A scan over the strain along [010] under uniaxial stress to reach a wanted volume per atom for AgMo4 (Fmmm)

This search asks which strain along [010] under uniaxial stress gives AgMo4 (Fmmm) a volume per atom of 16.32 Å³, within 0.02 Å³. The calculations are done with PET-MAD-S 1.6 in UPET. Runs can be done at -1.5, 0, +1.5 and +3 %, but not at any setting in between or beyond.

Our starting point is 0 %, which gives 16.10 Å³. The value we have is too low, and we know that stretching a crystal usually gives it more volume. That points us to +1.5 %. This run gives 16.20 Å³.

A straight line through the last two runs reaches the target at about +3.3 %. The nearest available setting is +3 %, which gives 16.32 Å³. That falls close enough to 16.32 Å³, and the search is done.